The aim of this search is to find which of 8 films with (11-20) faces has an electron affinity of 3.109 eV, within 0.090 eV. The electron affinity is calculated for one candidate at a time with HSE03 in the unnamed plane-wave code. The structures used here were relaxed beforehand with PBEsol.

For each candidate, the band gap has been determined in earlier calculations. These values are as follows.

```
candidate	crystal structure	film	band gap (eV)
ScAlGaN3(11-20)	P3m1	6.4 Å	2.8
ScZnGaO4(11-20)	R3m	8.2 Å	3.9
Li2NbBiO6(11-20)	R-3	5.2 Å	2.4
AlIn4As2P3(11-20)	R3m	8.3 Å	1.7
AlGa4P5(11-20)	R3m	5.8 Å	0.8
ScInO3(11-20)	R3c	8.1 Å	3.2
ZnCdO2(11-20)	P3m1	6.8 Å	2.1
AlBiO3(11-20)	R-3	7.6 Å	3.6
```

Earlier results for films with (11-20) faces show that those with a larger band gap mostly have a smaller electron affinity, and this guides the choice of candidates.

The first candidate is ScZnGaO4(11-20), whose electron affinity comes out as 2.806 eV.

The last result is too low, so a crystal with a smaller band gap was taken next: AlBiO3(11-20), with a band gap of 3.6 eV. It gave 3.079 eV.

As this agrees with the target of 3.109 eV, the crystal in question is the one sought, found after two runs.